Which of 12 crystals of space group R3m has a band gap of 4.26 eV, within 0.10 eV? The band gap is calculated with PW91 in SIESTA 5.4.2, one candidate at a time. These calculations start from structures already relaxed with PBEsol. For guidance, here is the known mean atomic mass of each candidate:

```
candidate,mean atomic mass (u)
Y2Sc2GaN5,40.7
ZrSi4C5,26.4
CoIrRu2Si8,56.5
Nb2AlCo7Mo3,70.2
Al8C4S3O,23.5
RbLiTaNbO6,46.2
Mg2Zn3Se2S3,49.9
GaInN2,53.1
AlInP2,50.9
Y2Sc2InN5,45.3
Sc2AlGaN4,30.3
Al2O3,20.4
```

Earlier results for crystals of space group R3m show that a higher mean atomic mass mostly goes with a smaller band gap. This guides the choice among these candidates. Nb2AlCo7Mo3 is calculated first and gives 0.00 eV. Below target. We move to a lower mean atomic mass and calculate Al2O3, at 20.4 u. This gives 4.26 eV. This crystal meets the target. No further candidates are needed.